### The volume per atom of crystals that contain magnesium and the choice of a candidate

Among 13 crystals that contain magnesium, one with a volume per atom of 25.853 Å³ to within 0.600 Å³ is sought. Each candidate in turn is calculated with PBE in GPAW 26.7.0.

Below, each candidate is listed with its mean atomic mass, which is already known.

| candidate | structure | mean atomic mass (u) |
|---|---|---|
| CaMg2N2 | P-3m1 | 23.34 |
| MgSc | CsCl type | 34.63 |
| MgCu2SnSe4 | C2/m | 73.25 |
| MgHgSe2 | P3m1 | 95.71 |
| Mg2Bi | I4/mmm | 85.86 |
| MgCd3Se4 | P3m1 | 84.68 |
| SrMgTi2O6 | I4mm | 30.37 |
| Ca2Mg2CdCuS6 | P31m | 41.42 |
| Mg3Cd2O5 | R-3m | 37.77 |
| MgCuSn | half-Heusler | 68.85 |
| MgIn2S4 | spinel | 54.60 |
| MgCuPCl | I-4m2 | 38.57 |
| MgHfO3 | P4mm | 50.16 |

Earlier results for crystals that contain magnesium show that those with a higher mean atomic mass mostly have a larger volume per atom. This relation guides the choice among the candidates.

For Mg3Cd2O5, the first candidate, the calculated volume per atom is 11.167 Å³. The result is too low. The next candidate therefore has a higher mean atomic mass: MgHgSe2, at 95.71 u, which gives 28.822 Å³. A linear estimate from the last two results places the target near a mean atomic mass of 85.97 u. The closest remaining candidate is Mg2Bi, at 85.86 u, which yields 25.945 Å³. This crystal meets the target, and the search ends after three runs.